For SiGe5N8 (R-3m), the density depends on share of Ge replaced by Hf. The aim is a value of 5.9 g/cm³, within 0.2 g/cm³. The calculations are done with SevenNet-l3i5 in SevenNet 0.13.0. The settings at which a calculation may be performed are restricted to 0, 40, 60, 80 and 100 %.

A first calculation at 60 % gives 8.4 g/cm³. The value is above the target. The direction is not yet known. A second run at 40 % gives 7.6 g/cm³. Progress, but not enough. The next run goes further, to 0 %. The result is 6.0 g/cm³. The value is close enough to the target. No further runs are needed.